The volume per atom should be 15.627 Å³, within 0.400 Å³. Candidates: 12 crystals that contain sodium, calculated in turn with LDA in GPAW 26.7.0. Each candidate's mean atomic mass is known in advance, as follows:

| candidate | structure | mean atomic mass (u) |
|---|---|---|
| RbNaPb2Br6 | P4/mmm | 100.2 |
| NaYS2 | R-3m | 44.0 |
| Na4MgZn3As4 | I-42m | 51.0 |
| NaTlF4 | R-3m | 50.6 |
| NaLi2As | Heusler | 27.9 |
| Na2Bi2Se3S | Imm2 | 91.6 |
| NaCuTe | P4/nmm | 71.4 |
| NaInSe2 | I4/mcm | 73.9 |
| RbNa5S6 | Amm2 | 32.7 |
| NaCuSe | P4/nmm | 55.2 |
| NaLi2P | Heusler | 17.0 |
| Na2In2SeS3 | Cm | 56.3 |

The choice of candidates follows a trend seen earlier for crystals that contain sodium. Those with a higher mean atomic mass mostly have a larger volume per atom. First candidate: Na2Bi2Se3S, volume per atom 24.240 Å³. Too high, so a crystal with a lower mean atomic mass is next: Na2In2SeS3 (mean atomic mass 56.3 u). It gives 20.607 Å³. Too high. NaYS2, whose mean atomic mass is 44.0 u, is lower in mean atomic mass and gives 21.209 Å³. The rule of thumb fails for NaYS2: its result moved away from the target. So mean atomic mass is not the only factor. The search goes on. To bring the value down, NaLi2As is chosen for its lower mean atomic mass (27.9 u). Result: 15.533 Å³. This crystal matches the target within the tolerance, which ends the search after four runs.